The question is at which biaxial strain in the (0001) plane the in-plane stress of Ti (hcp) reaches −3.25 GPa, within 0.30 GPa. Calculations with PET-MAD-S 1.6 in UPET are used to answer it. Calculations could be carried out only at the following settings: -1.6, -0.8, +0.8 and +1.6 %.

Starting at −0.8 %, the calculation yielded −1.65 GPa. Given that more stretching needs more tensile stress, a value that is too high indicates on which side the next setting should lie. Accordingly, −1.6 % was chosen and gave −3.32 GPa. This result falls within the accepted tolerance around the target of −3.25 GPa. No further setting was tested. For a result of exactly −3.25 GPa, interpolation between the runs indicates about −1.566 %.